The task is to find the biaxial strain in the (100) plane for which the minimum direct gap of BeCl2 (Ibam) equals 10.65 eV, allowing 0.01 eV. Runs are done with GLLB-SC in GPAW 26.7.0. All crystal structures had first been relaxed with r2SCAN+D3(BJ). Calculations are limited to the settings -2, -1, 0, +1 and +2 %.

At −1 % the result is 10.52 eV.

Too low so far, and one run does not show which way to move. Second run at 0 %: 10.58 eV.

A straight line through the last two runs reaches the target at about +1.2 %. Nearest available setting is +1 %, which gives 10.62 eV.

The last two runs, joined by a straight line, meet the target at roughly +1.8 %. Using +2 %, the nearest available, gives 10.65 eV.

Inside the tolerance, so search finished. Total: four runs.